### Selecting one of the films that contain silicon by ionisation energy

Which of 10 films that contain silicon has an ionisation energy of 4.582 eV, within 0.070 eV? I calculated the ionisation energy with PBE in the unnamed code, one candidate at a time.

The table below lists the mean nearest-neighbour distance of each candidate, taken from earlier calculations.

| candidate | crystal structure | film | mean nearest-neighbour distance (Å) |
|---|---|---|---|
| SiGe6C(11-20) | P3m1 | 9.6 Å | 2.264 |
| Al8SiSnC4(11-20) | – | 7 Å, Sn at the surface | 2.052 |
| TiSiC2(11-20) | P3m1 | 6.4 Å | 1.890 |
| TaSi2SnC2(11-20) | P3m1 | 6.2 Å | 2.008 |
| MgSiO3(001) | C2/m | 22.2 Å | 1.707 |
| SnGeSiC(11-20) | R3m | 3.8 Å | 2.016 |
| Si2GeO6(001) | – | 8 Å, Ge at the surface | 1.772 |
| Si5Pb3(11-20) | R3m | 4.3 Å | 2.507 |
| SiGe2Pb(010) | Cm | 4.2 Å | 2.488 |
| Si3Ge2Sn2C3(11-20) | R3m | 3.6 Å | 1.999 |

I relied on a trend seen in earlier results for films that contain silicon: where the mean nearest-neighbour distance is larger, the ionisation energy mostly falls.

My first calculation was for Si5Pb3(11-20). The result is 4.352 eV. That is too low, so I turned next to a crystal with a smaller mean nearest-neighbour distance: SiGe2Pb(010), whose mean nearest-neighbour distance is 2.488 Å. It gives 4.586 eV. This crystal meets the target of 4.582 eV, and I ended the search here.